### Identifying a crystal of suitable electron affinity among films with (11-20) faces

Among 10 films with (11-20) faces, the aim is to find one whose electron affinity equals 2.0 eV to within 0.1 eV. Candidates are calculated one after another with PBEsol in VASP. Earlier calculations give the band gap of each candidate, listed in the following table.

| candidate | crystal structure | film | band gap (eV) |
|---|---|---|---|
| BaSrO2(11-20) | P-6m2 | 9.1 Å | 1.022 |
| Al2In3As3P2(11-20) | R3m | 4.1 Å | 1.738 |
| B2SbAs(11-20) | R3m | 7.1 Å | 0.259 |
| GaAlSb2(11-20) | P3m1 | 8.7 Å | 0.916 |
| Y2ScAlN4(11-20) | R3m | 6.5 Å | 1.244 |
| SrCeO3(11-20) | P3m1 | 5.7 Å | 1.911 |
| CuScO2(11-20) | – | 10 Å, Sc at the surface | 2.298 |
| GaInP2(11-20) | P3m1 | 4.0 Å | 1.844 |
| AlGaSbAs(11-20) | R3m | 12.6 Å | 0.614 |
| Ga5In3Sb2N10(11-20) | – | 8 Å, Sb at the surface | 1.342 |

Among films with (11-20) faces, a larger band gap mostly goes with a smaller value of electron affinity, according to earlier results. The search makes use of this.

Starting with AlGaSbAs(11-20), the electron affinity is found to be 4.2 eV. Because the result is too high, Al2In3As3P2(11-20) is calculated next. Its band gap of 1.738 eV is larger, and it yields 3.7 eV. To bring the value down, the next candidate is SrCeO3(11-20), with a larger band gap of 1.911 eV. Its result is 2.3 eV. Too high a value calls for a larger band gap, so CuScO2(11-20) (2.298 eV) follows. It gives 2.0 eV. The crystal therefore meets the requirement, and no further candidate is examined.